Matching a target longitudinal speed of sound within a set of crystals with the spinel structure that contain selenium

Using PBE in GPAW, we look for a crystal with a longitudinal speed of sound of 3.58 km/s, within 0.02 km/s, among 8 crystals with the spinel structure that contain selenium. The candidates are calculated one by one.

Each candidate comes with a known mean atomic mass, shown in this table.

| candidate | mean atomic mass (u) |
|---|---|
| Y2MgSe4 | 74 |
| HgAl2Se4 | 81 |
| Cr2CdSe4 | 76 |
| In2CdSe4 | 94 |
| Al2CdSe4 | 69 |
| CaY2Se4 | 76 |
| ZnAl2Se4 | 62 |
| Y2ZnSe4 | 80 |

Earlier results tell us something useful here: among crystals with the spinel structure that contain selenium, the longitudinal speed of sound is mostly lower when the mean atomic mass is higher. The choice of candidates follows this trend.

We start with Y2ZnSe4. Its longitudinal speed of sound is 4.21 km/s.

We need a lower result, which points to a higher mean atomic mass. In2CdSe4, with 94 u, gives 3.58 km/s.

That is close enough to the target of 3.58 km/s, so the search ends with this crystal after two runs.